The target is a volume per atom of 13.089 Å³ for ScN (P6_3/mmc), with a tolerance of 0.010 Å³. Runs with PET-MAD-S 1.6 in UPET 0.3.1 are made at different values of the strain along [0001] under uniaxial stress until it is met. Calculations are available only at -3, -2, -1 and 0 %.

A first run at 0 % gives 13.317 Å³.

The value so far is too high. It is known that stretching a crystal usually gives it more volume. The next run therefore uses -1 %, which gives 13.235 Å³.

A linear estimate based on the two most recent runs gives about -2.8 %. The nearest setting available is -3 %, and the result there is 13.083 Å³.

This meets the target of 13.089 Å³ within the tolerance. Three runs were needed in total.

The table below lists all runs described above. They appear in the order in which they were made.

| strain (%) | volume per atom (Å³) |
|---|---|
| 0 | 13.317 |
| -1 | 13.235 |
| -3 | 13.083 |